Which of 11 crystals that contain titanium has a phonon-limited resistivity at 300 K of 40.01 μΩ cm, to within 1.00 μΩ cm? The phonon-limited resistivity at 300 K is obtained candidate by candidate from r2SCAN calculations in the unnamed plane-wave code. From earlier calculations, the candidates have the following values of Drude plasma energy.

```
candidate           Drude plasma energy (eV)
TiGa (P4/mmm)                           5.04
TiTaRuW (F-43m)                         5.30
TiVSi (P4/nmm)                          3.96
TiGe (Cmcm)                             2.81
TiNbSi4 (F222)                          4.25
TiSiGe (F222)                           5.14
HfTi2C3 (Immm)                          3.66
ScTiSi (P4/nmm)                         2.65
TiNiWMo (F-43m)                         4.69
TiP (NiAs type)                         3.97
TiIr3 (Cu3Au type)                      6.01
```

In earlier work on crystals that contain titanium, crystals with a higher Drude plasma energy were mostly found to have a lower phonon-limited resistivity at 300 K. The search uses this tendency to select candidates.

The search begins with TiP, whose phonon-limited resistivity at 300 K comes out as 27.25 μΩ cm.

As the result falls short of the target, the next candidate has a lower Drude plasma energy. This is ScTiSi, at 2.65 eV, which gives 43.71 μΩ cm.

A linear estimate from the last two results puts the target near a Drude plasma energy of 2.95 eV. The nearest remaining candidate is TiGe, at 2.81 eV, which yields 40.30 μΩ cm.

This crystal thus meets the target of 40.01 μΩ cm within the tolerance and ends the search after three runs.